The goal is a crystal with a Young's modulus of 141.17 GPa. A deviation of up to 3.00 GPa is accepted. There are 9 crystals of the Cu3Au type that contain platinum to choose from. We calculate them one by one with PET-MAD-S 1.6 in UPET. Earlier calculations provide the volume per atom for each candidate, as listed in the table.

```
candidate  volume per atom (Å³)
AlPt3                      14.8
ZnPt3                      14.8
YPt3                       17.3
GaPt3                      14.9
Pt3Sn                      16.2
InPt3                      16.2
AuPt3                      15.8
Cu3Pt                      12.5
AgPt3                      15.7
```

For crystals of the Cu3Au type that contain platinum, a larger volume per atom mostly goes with a lower Young's modulus. The search uses this trend to pick candidates.

1. The first candidate is AuPt3. Its Young's modulus comes out at 118.61 GPa.
2. Since the result is too low, AlPt3 comes next. Its volume per atom of 14.8 Å³ is smaller. The calculation gives 238.59 GPa.
3. The last two results define a straight line. It meets the target at a volume per atom of about 15.6 Å³. AgPt3, at 15.7 Å³, is nearest among those left. It yields 128.90 GPa.
4. Too low. The next candidate should have a smaller volume per atom. GaPt3, at 14.9 Å³, gives 183.65 GPa.

No crystal was found. The window for the volume per atom was 14.9 Å³ to 15.7 Å³. This window follows from the data and from the rule behind the search. None of the untried candidates falls inside it. The closest result was 128.90 GPa, for AgPt3.